Using BLYP in VASP 6.6.1, we calculate the minimum direct gap of 9 crystals of three elements one by one until a value of 3.7 eV, within 0.1 eV, turns up.

For each candidate, the mean nearest-neighbour distance from earlier calculations is listed here.

| candidate | structure | mean nearest-neighbour distance (Å) |
|---|---|---|
| YAlO3 | Cc | 1.85 |
| TiSiO4 | F-43m | 1.67 |
| MgZrN2 | P3m1 | 2.11 |
| Ca4Bi2O | I4/mmm | 2.76 |
| GaAlN2 | P3m1 | 1.94 |
| NaBeAs | P6_3/mmc | 2.55 |
| ZrSiO4 | F-43m | 1.70 |
| HfSiC2 | R3m | 2.00 |
| TiSi2O6 | C222 | 1.66 |

Earlier results for crystals of three elements point to a trend. A larger mean nearest-neighbour distance mostly comes with a smaller minimum direct gap, so we pick candidates accordingly.

The calculation for ZrSiO4, our first candidate, gives a minimum direct gap of 4.9 eV. The last value is too high. A larger mean nearest-neighbour distance points to HfSiC2, at 2.00 Å, which gives 1.4 eV. Following a straight line through the last two points, we look for a mean nearest-neighbour distance near 1.80 Å. That leads to YAlO3 (1.85 Å), with a result of 3.8 eV. This is the crystal we were looking for, so the search ends here.